Finding the biaxial strain in the (0001) plane that gives BeO (wurtzite) a chosen in-plane stress

The question here is at which biaxial strain in the (0001) plane the in-plane stress of BeO (wurtzite) reaches 4.977 GPa, within 0.500 GPa. We answer it with PBEsol calculations in VASP. Keep in mind that runs are possible only at -1, -0.5, +0.5 and +1 %, and at no other setting.

At −0.5 %, our first calculation comes out at −2.679 GPa. The result is too low. It helps to recall that more stretching needs more tensile stress. Following that, we try +0.5 %, which gives 2.598 GPa.

A straight line through the last two runs reaches the target at about +0.95 %. The nearest setting we can use is +1 %, and it gives 5.061 GPa. Close enough, so no further runs are needed.

The table below lists every run from this section, in the order we ran them.

```
strain (%)  in-plane stress (GPa)
−0.5                       −2.679
0.5                         2.598
1                           5.061
```